For W (bcc), the goal is a volume per atom of 15.45 Å³ within 0.03 Å³, and the pressure that gives it is sought through PBEsol calculations in Quantum ESPRESSO. The available settings were limited to 0, 5, 10 and 15 GPa.

Starting at 0 GPa, the calculation gives 15.66 Å³. So far the result is too high, and because pressure lowers the volume per atom, the search moves to 5 GPa. There the calculation gives 15.43 Å³. This is within the tolerance, and the search ends after two runs.